A screen of crystals of three elements for a chosen elastic constant C11

Using PBE in VASP, we calculate the elastic constant C11 of 15 crystals of three elements one by one until a value of 211 GPa, within 10 GPa, is found.

For each candidate, the volume per atom from earlier calculations is given in the table below.

```
candidate                  volume per atom (Å³)
Cd4HgS5 (I-4m2)                           26.28
In2SbAs (P3m1)                            33.03
HfNiO3 (R-3)                              11.45
MgSnN2 (P3m1)                             14.44
Hf3TiO8 (P-43m)                           10.86
WMo3N4 (P-6m2)                            10.17
LuYO3 (P3m1)                              13.22
Li3TlTe3 (Pm-3m)                          31.21
GaAlAs2 (P-4m2)                           23.67
Sc2PCl3 (P4/mmm)                          22.94
MgBeSe2 (P6_3mc)                          21.95
Fe4Co3Ni (Im-3m)                          11.48
AlBiO3 (cubic perovskite)                 10.87
SiSb2O7 (P6_3/m)                          15.17
CaPbS2 (P4/mmm)                           25.37
```

Earlier results for crystals of three elements show that those with a larger volume per atom mostly have a lower elastic constant C11. This tendency guides the choice among the candidates.

1. The search begins with MgBeSe2. Its elastic constant C11 is 86 GPa.
2. This is too low, so a crystal with a smaller volume per atom comes next: SiSb2O7, whose volume per atom is 15.17 Å³. It gives 74 GPa.
3. Contrary to the rule of thumb, SiSb2O7 takes the result further from the target. The volume per atom evidently does not decide alone, and we continue. Since the result is too low, the next candidate should have a smaller volume per atom. We choose WMo3N4, with 10.17 Å³, and obtain 618 GPa.
4. From the last two results, a linear estimate suggests a volume per atom of about 13.91 Å³. We therefore calculate MgSnN2, whose volume per atom of 14.44 Å³ is the closest left, and obtain 205 GPa.

This crystal is therefore the one that was sought, and the search ends after four runs.